Searching crystals of space group I4/mmm for a set longitudinal speed of sound

Which of 10 crystals of space group I4/mmm had a longitudinal speed of sound of 6.505 km/s, within 0.100 km/s? We calculated one candidate after another with MACE-MPA-0 in MACE.

From earlier calculations, the candidates had the following values of mean nearest-neighbour distance:

| candidate | mean nearest-neighbour distance (Å) |
|---|---|
| V7Co | 2.55 |
| NiCuIr2 | 2.62 |
| NbGe2 | 2.79 |
| V8Au | 2.54 |
| CrN | 2.05 |
| Hf2MoN3 | 2.20 |
| PrPd2Sb2 | 2.82 |
| K5Sr2As3 | 3.36 |
| Na5Sr2As3 | 3.11 |
| Rb5Sr2As3 | 3.47 |

Among crystals of space group I4/mmm, earlier results had shown that the longitudinal speed of sound was mostly lower where the mean nearest-neighbour distance was larger. We used this to pick candidates.

We started with NbGe2, which gave 5.905 km/s. The result was below the target, so V7Co came next, at a smaller mean nearest-neighbour distance of 2.55 Å. It gave 6.457 km/s. This was the crystal being looked for, and the search ended there.